**Tuning the mean nearest-neighbour distance of Si3Ge (P-4m2) by pressure**

At which pressure does the mean nearest-neighbour distance of Si3Ge (P-4m2) reach 2.3392 Å, within 0.0020 Å? We answer this with LDA calculations in VASP 6.6.1. We can only run the calculations at 0, 1.5, 3 and 6 GPa.

Run one is at 0 GPa. It gives 2.3590 Å. The current value is too high. From physics, pressure usually brings the atoms closer together. That points us to 1.5 GPa, and the run gives 2.3464 Å. A linear estimate based on the last two runs gives 2.4 GPa. Next is 3 GPa, the closest available setting, with a result of 2.3347 Å. The search stops here. The results for 1.5 GPa and 3 GPa, adjacent settings, enclose the target of 2.3392 Å, but neither is close enough. We record 3 GPa, with 2.3347 Å, as the closest, and estimate by linear interpolation that the target would be reached at about 2.4 GPa.